# Sc2O3 (R-3c): the pressure required for a given lattice parameter a

The question was at which pressure the lattice parameter a of Sc2O3 (R-3c) reaches 5.2625 Å, within 0.0020 Å. It was answered by calculations with rigid-ion Morse in LAMMPS. Runs can only be carried out at the following settings: 0, 2, 4 and 6 GPa.

The first run, at 0 GPa, gave 5.3074 Å. The run so far gave a value that is too high, and pressure usually shortens the lattice parameters. This points towards 2 GPa, which was run next and gave 5.2915 Å.

From a straight line through the last two runs, the target is expected at about 5.6 GPa. The closest available setting is 6 GPa, and it gave 5.2635 Å. This lies within the tolerance, and the search was stopped after three runs.